Which share of Te replaced by Se gives BeCu2GeTe4 (I-4) a volume per atom of 20.023 Å³, to a tolerance of 0.300 Å³? Runs with PBEsol in the unnamed plane-wave code settle the question. Calculations are available at the following settings only: 0, 25, 50, 75 and 100 %.

Starting at 75 %, one obtains 21.095 Å³.

Since the result is too high and its trend with the setting is not yet known, a further run follows at 100 %, with 19.878 Å³.

The result meets the target within the tolerance, and the search stops here, after two runs.

The runs, interpolated, put exactly 20.023 Å³ at a setting of about 97.0 %.